Question: at which pressure does Cd4Te2SeS (Pm) reach a mean nearest-neighbour distance of 2.6358 Å, to within 0.0020 Å? The answer comes from PBE calculations run in ABINIT. Keep in mind that results exist only at 0, 0.5, 1, 1.5 and 2 GPa.

At 0 GPa, the first result is 2.6738 Å. The value so far is too high. Since pressure usually brings the atoms closer together, the next setting to try is 1 GPa, which gives 2.6545 Å.

A straight line through the last two runs reaches the target at about 1.97 GPa. The nearest available setting is 2 GPa, which gives 2.6371 Å. It is within the tolerance, so the search is done after three runs.

Here are all the runs described above, in the order they were made.

| pressure (GPa) | mean nearest-neighbour distance (Å) |
|---|---|
| 0 | 2.6738 |
| 1 | 2.6545 |
| 2 | 2.6371 |